The question addressed here is at which biaxial strain in the (001) plane the strain normal to the plane of Al4AsP3 (I-42m) reaches 0.508 %, within 0.100 %, and calculations with VASP at the PBEsol level are used to answer it. It should be kept in mind that the available settings are limited to -1, -0.5, +0.5 and +1 %.

The first run, at −1 %, gives 1.020 %.

The result so far was too high, and since a crystal that is stretched in a plane usually gets thinner across it, the next run used +0.5 %, which gave −0.520 %.

The last two results, joined by a straight line, point to a setting of about −0.50 %. The nearest one, −0.5 %, gives 0.513 %.

This value is within the tolerance of the target, so no further runs were needed, and the search was complete after three runs.